Here the energy above the undeformed crystal of MoS2 (3R-MoS2 type) should come out at 26 meV/atom, within 1 meV/atom. The unknown is the isotropic strain. We search for it with PBE+D3(BJ) runs in the unnamed code. Bear in mind that the runs are limited to -2.53, -1.37, -1 and -0.45 %.

At -0.45 %, the starting point, the value is 1 meV/atom. So far the value is too low. Since the energy rises as the crystal is deformed further, the search moves to -1 %. The result is 4 meV/atom. The change was in the right direction but too small. At -1.37 %, further along, we get 7 meV/atom. Closer, but not there yet. Going further, to -2.53 %, gives 26 meV/atom. That lies within the tolerance. The search is complete after four runs.